At what share of Se replaced by Te does the mean nearest-neighbour distance of Ti2Se3S (single layer) reach 2.5771 Å, to within 0.0060 Å? This question is addressed here by calculations with LDA in Quantum ESPRESSO. The set of settings at which calculations were possible is limited to 0, 33.3, 66.7, 83.3 and 100 %.

The first calculation, at 83.3 %, gives 2.5332 Å. The value lies below the target. To establish the direction in which to proceed, a second run is made at 66.7 %, with the result 2.5269 Å. The previous step went in the wrong direction. The next run is therefore placed on the opposite side, at 100 %, and yields 2.5794 Å. With 2.5794 Å at 100 %, the target of 2.5771 Å is reached within the tolerance after three runs in total. Interpolating between the calculated points, a value of exactly 2.5771 Å would correspond to roughly 99.2 %.